# Band gap among crystals of 5 elements

Among 14 crystals of 5 elements, one with a band gap of 2.1 eV, within 0.2 eV, was sought. Candidates were calculated one after another with r2SCAN, using VASP. All crystals were taken in structures that had already been relaxed with PBEsol.

For all candidates, the mean atomic mass was known beforehand:

\begin{tabular}{lr}
\hline
candidate & mean atomic mass (u) \\
\hline
Cu2SeC2SN2 (Pm) & 36.27 \\
K2S2ClO4F (Pm) & 26.08 \\
Ga3InSbAs2P (Pmm2) & 78.32 \\
ZrTa2NbSi3Ge (Pm) & 87.86 \\
NaLiAl2Si4O12 (C2) & 19.41 \\
LiScNbAlO6 (Pm) & 26.78 \\
TiNbVMoSi4 (Pmm2) & 50.00 \\
CaZrTiPbO6 (Pm) & 48.24 \\
Rb2CdSnIBr5 (Pmmm) & 92.85 \\
ScInCu2W4O16 (C2) & 53.26 \\
BaSrHfTiO6 (F-43m) & 54.73 \\
Zn2Al2GaInO8 (C2/m) & 35.52 \\
EuHfAgWO6 (F-43m) & 71.82 \\
AlGa2InPN3 (Pm) & 44.28 \\
\hline
\end{tabular}

Among crystals of 5 elements, a higher mean atomic mass had mostly gone with a smaller band gap in earlier results. The choice was guided by this.

AlGa2InPN3 was calculated first. Its band gap was 0.0 eV.

The value lay below the target, so NaLiAl2Si4O12, with a lower mean atomic mass (19.41 u), followed. It gave 6.3 eV.

From the last two results, a straight line gave a mean atomic mass of about 35.99 u for the target. Cu2SeC2SN2, at 36.27 u, was the nearest remaining crystal and gave 2.2 eV.

The search ended here, since this was the crystal that had been sought.